Selecting a crystal by lattice parameter c among crystals of space group I-4 that contain arsenic

The aim is to find, among 10 crystals of space group I-4 that contain arsenic, one with a lattice parameter c of 11.2089 Å, within 0.0500 Å. Candidates are calculated one at a time with HSE06 in the unnamed code. Each candidate's mean atomic mass is known beforehand and shown in the table below.

```
candidate    mean atomic mass (u)
ZnAlGaSiAs4                  61.2
BeCdSi2As4                   59.7
ZnCdSi2As4                   66.7
MgBeSi2As4                   48.6
MgBeGe2As4                   59.8
MgBePb2As4                   93.4
MgZnGe2As4                   66.8
Ag2AsPN4                     47.2
Be2GeSnAs4                   63.6
MgCdPb2As4                  106.4
```

Guiding the choice here is a trend from earlier results for crystals of space group I-4 that contain arsenic, in which a higher mean atomic mass mostly comes with a larger lattice parameter c. The first candidate is MgCdPb2As4, with a lattice parameter c of 12.3232 Å. Too high. Next comes MgBePb2As4, whose mean atomic mass is lower at 93.4 u, and it gives 12.0345 Å. From a linear estimate through the last two results, the target lies near a mean atomic mass of 56.2 u. The closest remaining candidate is BeCdSi2As4, at 59.7 u, giving 10.9264 Å. A straight line through the last two results puts the target at a mean atomic mass of about 68.3 u. Of those left, MgZnGe2As4 comes nearest (66.8 u), and it gives 11.2271 Å. The search is complete, since this crystal's result is within the tolerance.